The task is to find the volume per atom that gives CaF2 (fluorite) a band gap of 6.98 eV within 0.02 eV. Each run is a SVWN5 calculation in VASP 6.6.1. Calculations can only be done at 12.764, 13.036, 13.308 and 13.579 Å³.

At 13.579 Å³, the first calculation gives 6.91 eV. The first result, taken at the outermost setting, was under the target. The search can only move one way from there, so 13.036 Å³ followed, giving 7.15 eV. A straight line through the last two runs reaches the target at about 13.42 Å³. The nearest available setting is 13.308 Å³, which gives 7.03 eV. Settings 13.308 Å³ and 13.579 Å³ are neighbours, and their results enclose 6.98 eV. Neither is close enough. The nearest result is 7.03 eV, from 13.308 Å³. Drawing a straight line between the two, the target would be reached near 13.42 Å³.

Here are all the runs described above, in the order they were made:

\begin{tabular}{lr}
\hline
volume per atom (Å³) & band gap (eV) \\
\hline
13.579 & 6.91 \\
13.036 & 7.15 \\
13.308 & 7.03 \\
\hline
\end{tabular}